We have 11 crystals that contain palladium and want the one whose bulk modulus is 160.8 GPa, within 4.0 GPa. Each candidate gets its own PET-OMat-S calculation in UPET 0.3.1, one after another. Earlier calculations provide the formation energy for all of the candidates, collected in this table:

| candidate | structure | formation energy (eV/atom) |
|---|---|---|
| PdPtGe2 | Pmc2_1 | -0.46 |
| MnNiPd2 | Pmm2 | -0.11 |
| Mn2Ni3Pd3 | P4mm | -0.16 |
| Co5Pd | Amm2 | 0.04 |
| Ni5Pd3Si2Ge2 | P3m1 | -0.38 |
| PdIrGe2 | P2_1/c | -0.40 |
| PdWGe | P-62m | 0.14 |
| MnFe3Co2Pd2 | P4mm | -0.05 |
| InPd2BiSb2 | R3m | -0.30 |
| Cu2PdRh3 | P-62m | 0.09 |
| NiPdGe4 | R-3m | -0.18 |

What guides the choice is a trend in earlier results for crystals that contain palladium: where the formation energy is higher, the bulk modulus is mostly higher too.

The first calculation is for Ni5Pd3Si2Ge2, and the result is 127.7 GPa. The value is too low. The next choice is therefore NiPdGe4, which has a higher formation energy of -0.18 eV/atom, and its result is 94.0 GPa. That went the wrong way: NiPdGe4 takes us further from the target, which shows the formation energy alone doesn't decide it. We keep going. Since that is too low, PdWGe, with a higher formation energy of 0.14 eV/atom, is next. Result: 198.4 GPa. Drawing a straight line through the last two points, the target should sit near a formation energy of 0.02 eV/atom. The closest remaining candidate is Co5Pd, at 0.04 eV/atom, which gives 173.8 GPa. The linear estimate from the last two results is a formation energy of about -0.01 eV/atom. Of those left, MnFe3Co2Pd2 is nearest, with -0.05 eV/atom, and it comes out at 163.0 GPa. That matches the target of 160.8 GPa, so this is the crystal the search was after.